## Searching films that contain caesium for a chosen ionisation energy

Among 14 films that contain caesium, we look for one with an ionisation energy of 4.70 eV, within 0.20 eV. The ionisation energy is calculated with PBEsol using GPAW 26.7.0, for one candidate after another. Earlier calculations already give the band gap of each candidate, as listed in the table below.

| candidate | crystal structure | film | band gap (eV) |
|---|---|---|---|
| CsKMnH6(110) | F-43m | 9.0 Å | 1.719 |
| CsF(110) | rock salt | 12.6 Å | 4.458 |
| CsSO2F(010) | Pnma | 6.3 Å | 4.406 |
| Cs4CuRhC4(11-20) | P-3m1 | 11.2 Å | 0.906 |
| CsBrF(110) | I4/mmm | 9.1 Å | 2.654 |
| CsAgCl2(001) | – | 14 Å, Ag at the surface | 2.136 |
| CsLuS2(11-20) | P6_3/mmc | 9.9 Å | 2.045 |
| Cs2SnF6(11-20) | P-3m1 | 9.4 Å | 5.220 |
| CsInO2(11-20) | P6_3/mmc | 8.5 Å | 1.634 |
| Cs2PtBr6(110) | Fm-3m | 3.8 Å | 1.834 |
| CsI3(001) | Pnma | 10.1 Å | 1.882 |
| Cs2TiBr3Cl3(11-20) | R3m | 14.8 Å | 1.699 |
| CsRbSnF6(11-20) | P3m1 | 9.3 Å | 5.102 |
| Cs2RbIn3Te6(101) | – | 8 Å, Cs at the surface | 1.311 |

Earlier results for films that contain caesium show that those with a larger band gap mostly have a higher ionisation energy, and this guides the choice of candidates.

Our first choice is CsAgCl2(001), and its ionisation energy turns out to be 7.03 eV. This is above the target. A smaller band gap should help. Cs4CuRhC4(11-20) has a band gap of 0.906 eV, and its result is 2.09 eV. Joining the last two results with a straight line points to a band gap near 1.556 eV. The closest remaining candidate is CsInO2(11-20), at 1.634 eV, which yields 3.47 eV. A straight line through the last two results puts the target at a band gap of about 2.283 eV. Of the remaining candidates, CsLuS2(11-20) comes nearest, with 2.045 eV, and gives 3.94 eV. After four runs, it is worth taking stock. The rule behind the search, together with the values computed so far, places the wanted band gap between 2.045 eV and 2.136 eV. None of the candidates left to try has a value in that interval, so the search stops at this point. Of the crystals computed, CsLuS2(11-20) came closest, at 3.94 eV.